**Which of the crystals of space group R-3m that contain iodine reaches a given formation energy**

Among 8 crystals of space group R-3m that contain iodine, we look for one with a formation energy of -1.180 eV/atom within 0.070 eV/atom, calculating the formation energy with PET-MAD-S 1.6 in UPET for one candidate at a time.

The table below collects the volume per atom of every candidate from earlier calculations.

| candidate | volume per atom (Å³) |
|---|---|
| BaSrI2F2 | 32.0 |
| Li4AgI5 | 27.3 |
| Cs3RbI2Br2 | 51.4 |
| KNaI2 | 38.3 |
| Zn2AsI | 22.3 |
| Hg2AsI | 27.7 |
| Sr2IN | 27.0 |
| Ca2AsI | 31.1 |

Among crystals of space group R-3m that contain iodine, a larger volume per atom mostly goes with a lower formation energy, according to earlier results. The search uses this to pick the next candidate.

We begin with BaSrI2F2, which gives -2.942 eV/atom.

Since the result is too low, the next candidate has a smaller volume per atom. We choose Zn2AsI (22.3 Å³) and obtain -0.223 eV/atom.

A straight line through the last two results puts the target at a volume per atom of about 25.7 Å³. Of the remaining candidates, Sr2IN comes closest, with 27.0 Å³, and gives -1.396 eV/atom.

After three runs, the search ends without a match. The results so far and the rule that guides the search place the wanted crystal at a volume per atom between 22.3 Å³ and 27.0 Å³, yet none of the untried candidates falls in this range. The closest result is that of Sr2IN, at -1.396 eV/atom.